**Finding a crystal with a chosen elastic constant C44 among crystals of the Cu3Au type**

This section records a search among 11 crystals of the Cu3Au type for one with an elastic constant C44 of 101.8 GPa, with a tolerance of 2.0 GPa. Candidates are calculated one after another with rev-vdW-DF2 using CP2K. Previous calculations give the volume per atom for each of the candidates. These values are set out in the table that follows.

```json
[
  {"candidate": "Pd3Sn", "volume per atom (Å³)": 16.6},
  {"candidate": "LuIn3", "volume per atom (Å³)": 24.0},
  {"candidate": "LaIn3", "volume per atom (Å³)": 27.3},
  {"candidate": "Pd3Pb", "volume per atom (Å³)": 17.4},
  {"candidate": "YPd3", "volume per atom (Å³)": 17.3},
  {"candidate": "ZrPd3", "volume per atom (Å³)": 16.1},
  {"candidate": "LuMg3", "volume per atom (Å³)": 24.4},
  {"candidate": "LaSn3", "volume per atom (Å³)": 29.0},
  {"candidate": "LuAl3", "volume per atom (Å³)": 18.2},
  {"candidate": "LuGa3", "volume per atom (Å³)": 18.3},
  {"candidate": "LuPd3", "volume per atom (Å³)": 16.7}
]
```

The choice is guided by earlier results for crystals of the Cu3Au type: within that group, those with a larger volume per atom mostly show a lower elastic constant C44.

1. The first candidate is LuGa3, with an elastic constant C44 of 39.4 GPa.
2. That falls short, so the next candidate is ZrPd3, with a smaller volume per atom of 16.1 Å³. The calculation gives 100.7 GPa.

The crystal sought has therefore been found, after two runs.